At which biaxial strain in its plane does the film height of In2TeSe (single layer) come to 5.31 Å, within 0.01 Å? This is answered with calculations using PBEsol in VASP. The choice is limited to -3, -1.5, 0, +1.5 and +3 %, because runs were possible only at these settings.

At 0 %, the first calculation gives 5.44 Å. Too high so far, and with only one run the direction is not known. A second run at -1.5 % gives 5.51 Å. A straight line through the last two runs reaches the target at about +2.8 %. The nearest available setting is +3 %, which gives 5.31 Å. This meets the target within the tolerance, which ended the search.

All of these runs are collected in the following table in the order they were carried out.

| strain (%) | height (Å) |
|---|---|
| 0 | 5.44 |
| -1.5 | 5.51 |
| 3 | 5.31 |